**Looking for the right ionisation energy among films that contain zinc**

Which of these 14 films that contain zinc has an ionisation energy of 5.486 eV, within 0.090 eV? We find out by calculating ionisation energy for one candidate after another with HSE06@PBE in GPAW. The atomic positions and cells were relaxed with r2SCAN first.

The table below collects the band gap of the candidates, as found in earlier calculations.

| candidate | crystal structure | film | band gap (eV) |
|---|---|---|---|
| ZnO(110) | P4_2/mnm | 13.7 Å | 2.71 |
| ZnCdSeS(010) | Pmc2_1 | 7.0 Å | 2.66 |
| CaZn2P2(10-11) | P-3m1 | 6.1 Å | 1.76 |
| Zn4TeSe2S(100) | I-42m | 11.4 Å | 1.39 |
| MgZn2O3(010) | Imm2 | 19.4 Å | 3.31 |
| MgZn2Te3(100) | Imm2 | 4.4 Å | 3.38 |
| MgZn4S5(100) | Imm2 | 7.6 Å | 3.78 |
| ZnCd2SeS2(100) | I-4m2 | 4.1 Å | 2.87 |
| Zn2TeS(11-20) | R3m | 8.1 Å | 2.70 |
| ZnCdHgTe3(100) | Imm2 | 6.7 Å | 1.83 |
| Na2HfZnO4(010) | C2/m | 7.8 Å | 3.23 |
| Zn2CdS3(110) | Cmc2_1 | 11.7 Å | 3.18 |
| Zn2SnO4(010) | Pbam | 9.7 Å | 3.27 |
| Zn2CdO3(110) | Cmc2_1 | 10.1 Å | 2.28 |

Earlier results for films that contain zinc show that those with a larger band gap mostly have a higher ionisation energy. We can use that to guide the choice.

Starting with ZnO(110), the result is 7.372 eV. Too high. Next is CaZn2P2(10-11), whose band gap is smaller at 1.76 eV, and it gives 5.335 eV. The linear estimate from the last two results says band gap should be about 1.83 eV. We take ZnCdHgTe3(100), with 1.83 eV, the closest left, and get 5.488 eV. So this is the crystal we were looking for.